## Tuning the density of Al5Ni3Cu2 (P4/mmm) by strain along [110] under uniaxial stress

The density of Al5Ni3Cu2 (P4/mmm) should reach 5.97 g/cm³ within 0.01 g/cm³. The strain along [110] under uniaxial stress is varied to find the point. Method: PBEsol, program: SIESTA. The choice is limited to -3, -1.5, 0, +1.5 and +3 %. Runs at other settings are not possible.

First setting 0 %. The value comes out as 5.94 g/cm³. The result is too low. From physics, stretching a crystal usually lowers its density. That points to -1.5 % as the next setting. -1.5 % gives 5.97 g/cm³. This is close enough. The search is complete after two runs.